The question here is which thickness of a film with (100) faces gives MgGeN2 (Pna2_1) a mean nearest-neighbour distance of 1.8676 Å, within 0.0030 Å. We calculate the mean nearest-neighbour distance with PBEsol, using Quantum ESPRESSO. The calculations are possible at 5.5, 8.2, 11 and 13.7 Å and at no other setting.

The first run, at 8.2 Å, gives 1.8507 Å. We are below the target but cannot yet tell which way to go, so we run at 11 Å as well. This gives 1.8668 Å. The result falls within the tolerance, so no further run is needed.